Runs with PBEsol in VASP 6.6.1 are used to pin down the thickness of a film with (11-20) faces at which the electron affinity of HgSe (wurtzite) equals 4.817 eV, to within 0.040 eV. Worth bearing in mind that runs are limited to 4.3, 6.5, 8.7 and 10.9 Å.

At 8.7 Å the calculation returns 4.681 eV. The result falls short of the target, but one run alone says nothing about the direction, so 6.5 Å is tried next and gives 4.487 eV. The last step went the wrong way, so the next run is at 10.9 Å, on the other side. It gives 4.840 eV. That is near enough to 4.817 eV. Search finished after three runs.

The runs above are tabulated here in the sequence they were done.

```json
[
  {"thickness (Å)": 8.7, "electron affinity (eV)": 4.681},
  {"thickness (Å)": 6.5, "electron affinity (eV)": 4.487},
  {"thickness (Å)": 10.9, "electron affinity (eV)": 4.840}
]
```